Which of 8 crystals that contain aluminium reaches a formation energy of -2.945 eV/atom, within 0.080 eV/atom? Candidates are calculated one after another with r2SCAN in VASP 6.6.1.

The volume per atom of each candidate is known from earlier calculations and is listed below.

```
candidate   structure  volume per atom (Å³)
Al3Pt           P-6m2                15.564
AlIn2As3         P3m1                26.514
KAlRu2O6         Imm2                10.796
Al2AgAuO4        C2/m                11.065
Al5InSb5As         Cm                29.184
Al3InSb3As         Cm                28.999
NbAlO4          P-4m2                 9.819
Al5InAs5P          Cm                23.262
```

Earlier results for crystals that contain aluminium show that those with a larger volume per atom mostly have a higher formation energy. This guides the choice of the next candidate.

The search starts with Al3InSb3As: formation energy is -0.301 eV/atom. NbAlO4 follows, chosen for its smaller volume per atom of 9.819 Å³. Result: -2.938 eV/atom. That meets the target within the tolerance. This crystal is the one sought, and the search ends here.